Crystals that contain hafnium: search for a crystal with the required effective electron mass

This record covers a search among 12 crystals that contain hafnium for an effective electron mass of 0.22 mₑ within 0.02 mₑ. The effective electron mass of each candidate was calculated individually, using LAK in VASP. The geometries used were taken from prior relaxations with PBE.

Previously calculated minimum direct gaps of the candidates are listed below.

| candidate | minimum direct gap (eV) |
|---|---|
| ZrHfGe2O8 (I-4) | 4.88 |
| HfAl2PbO6 (P4/mmm) | 3.53 |
| Ba2CaHf3O9 (Amm2) | 4.62 |
| Hf2GeN4 (Pm) | 2.12 |
| HfGeO4 (P-4m2) | 1.77 |
| LiHf2AlO6 (Pmm2) | 3.30 |
| BaHfAl2O6 (P4/mmm) | 3.01 |
| Zr2HfPb3O9 (Amm2) | 3.48 |
| HfTi3S8 (P-4m2) | 0.58 |
| HfSnPb2O6 (P4/mmm) | 3.18 |
| HfAl2SnO6 (P4/mmm) | 2.76 |
| Sr2HfPbO6 (P4/mmm) | 1.67 |

The candidates were ordered using a trend found in earlier results for crystals that contain hafnium: those with a larger minimum direct gap mostly had a larger effective electron mass.

1. The search started with Zr2HfPb3O9, which gave 0.36 mₑ.
2. Since the value exceeded the target, HfAl2SnO6 was chosen for its smaller minimum direct gap of 2.76 eV. The result was 0.57 mₑ.
3. Against expectation from the minimum direct gap, the result for HfAl2SnO6 moved away from the target. The search was continued. Since the value exceeded the target, Sr2HfPbO6 was chosen for its smaller minimum direct gap of 1.67 eV. The result was 0.23 mₑ.

The requirement was met, and no further crystals were examined.